### Picking one crystal from crystals of two elements by its mean nearest-neighbour distance

Target: a mean nearest-neighbour distance of 2.8231 Å, within 0.0400 Å, among 12 crystals of two elements. Calculations run one candidate at a time, with LDA in CP2K.

Known mean atomic mass of each candidate:

```json
[
  {"candidate": "Si9Pb", "structure": "I-4m2", "mean atomic mass (u)": 46.00},
  {"candidate": "LaTe3", "structure": "Cmcm", "mean atomic mass (u)": 130.43},
  {"candidate": "GeSn3", "structure": "P2/m", "mean atomic mass (u)": 107.19},
  {"candidate": "GaNi3", "structure": "Cu3Au type", "mean atomic mass (u)": 61.45},
  {"candidate": "GeH4", "structure": "Cmcm", "mean atomic mass (u)": 15.33},
  {"candidate": "CaO2", "structure": "I4/mmm", "mean atomic mass (u)": 24.03},
  {"candidate": "Si6O", "structure": "P-31m", "mean atomic mass (u)": 26.36},
  {"candidate": "CuSe", "structure": "P6_3/mmc", "mean atomic mass (u)": 71.26},
  {"candidate": "Si5C", "structure": "Cmc2_1", "mean atomic mass (u)": 25.41},
  {"candidate": "SiGe2", "structure": "Imm2", "mean atomic mass (u)": 57.78},
  {"candidate": "NiSe", "structure": "P4/nmm", "mean atomic mass (u)": 68.83},
  {"candidate": "GeC", "structure": "wurtzite", "mean atomic mass (u)": 42.32}
]
```

Earlier results for crystals of two elements show that those with a higher mean atomic mass mostly have a larger mean nearest-neighbour distance. This guides the choice.

1. The search begins with Si6O, whose mean nearest-neighbour distance is 2.2333 Å.
2. To raise the result, the next crystal has a higher mean atomic mass: GaNi3, at 61.45 u. Its calculation gives 2.4719 Å.
3. Following a straight line through the last two results, a mean atomic mass of about 113.10 u should fit. GeSn3, with 107.19 u, is the nearest remaining and gives 2.6302 Å.
4. That is below the target, so the next candidate should have a higher mean atomic mass: LaTe3, whose mean atomic mass is 130.43 u. It gives 3.1593 Å.

Ending the search here. From the results so far and the guiding rule, the wanted crystal should have its mean atomic mass between 107.19 u and 130.43 u. No candidate left untried falls between these values. Closest so far: GeSn3 at 2.6302 Å.